The question is at which thickness of a film with (0001) faces the minimum direct gap of Ba3GaN3 (P6_3/m) reaches 0.891 eV, within 0.010 eV. It is answered by PBEsol calculations in VASP. The runs are restricted to 5.7, 8.5, 11.4 and 14.2 Å.

The first run is made at 11.4 Å, and 0.733 eV is obtained. This is too low, and with one run it is not yet known which way to go. A second run is made at 8.5 Å, giving 0.737 eV.

The last step went the right way but not far enough, so 5.7 Å is tried next. It gives 0.888 eV. With this, the target of 0.891 eV is met within the tolerance, and the search is ended.